### A crystal with a set mean nearest-neighbour distance among crystals that contain magnesium

11 crystals that contain magnesium are candidates. Target mean nearest-neighbour distance: 2.6832 Å, within 0.0300 Å. Each is calculated in turn with GAM in VASP 6.6.1.

Known mean atomic mass of the candidates:

```
candidate  structure  mean atomic mass (u)
MgPbP2         I-42d                    73
MgSiP2         I-42d                    29
Mg6Se5S         C2/m                    48
Mg3PN          Pm-3m                    24
MgO2            Pa-3                    19
BaMg2O3         Immm                    39
SrMg2O3         Immm                    31
Mg3AsN         Pm-3m                    32
MgSiN2         I-42d                    20
Mg4Se3S        P-43m                    46
CaMg2S3        P-3m1                    31
```

Among crystals that contain magnesium, a higher mean atomic mass has mostly gone with a larger mean nearest-neighbour distance in earlier results. The choice follows this.

Run 1 is Mg4Se3S, with mean nearest-neighbour distance at 2.5356 Å.

The result is too low, so Mg6Se5S follows, its mean atomic mass higher at 48 u. Result 2.7042 Å.

This crystal lies within tolerance of the target, and the search is complete.